Target: a mean nearest-neighbour distance of 2.064 Å ± 0.001 Å for KScHf2O6 (Amm2). Parameter varied: pressure. Method: PET-OMAD-S+D3(BJ), UPET. Only the settings 0, 2.5, 5 and 10 GPa are available for the calculations.

The first run is made at 0 GPa and gives 2.070 Å.

The current result is too high. It is known that pressure usually brings the atoms closer together, so the search moves to 2.5 GPa, where the value is 2.064 Å. The result agrees with the target of 2.064 Å to within the tolerance, so the search is complete after two runs.